**Finding the biaxial strain in the (100) plane that gives Cu3SbS4 (I-42m) a target volume per atom**

Which biaxial strain in the (100) plane brings the volume per atom of Cu3SbS4 (I-42m) to 18.886 Å³, within 0.040 Å³? The answer is sought with PBEsol in GPAW. Calculations are available only at the following settings: -3, -1.5, 0, +1.5 and +3 %.

The first run, at 0 %, gives 19.071 Å³.

So far the result is too high. It is known that stretching a crystal usually gives it more volume. The search therefore continues with -3 % and obtains 18.671 Å³.

From the last two runs, a linear estimate gives about -1.4 %. The closest available setting, -1.5 %, yields 18.876 Å³.

Here the result meets the tolerance, and the search ends.